**Finding the pressure that gives SiSn3C2 (P3m1) a chosen volume per atom**

The question here is at which pressure the volume per atom of SiSn3C2 (P3m1) reaches 18.948 Å³, within 0.100 Å³. I answered it with rVV10 calculations in VASP 6.6.1. Results can be computed for 0, 2, 4 and 8 GPa, but not for any other setting.

At 0 GPa, the first run gives 19.754 Å³. So far the result is too high. Since pressure lowers the volume per atom, the next setting should be 2 GPa. The run with 2 GPa gives 19.014 Å³. This result is within the tolerance of the target. The search ends here.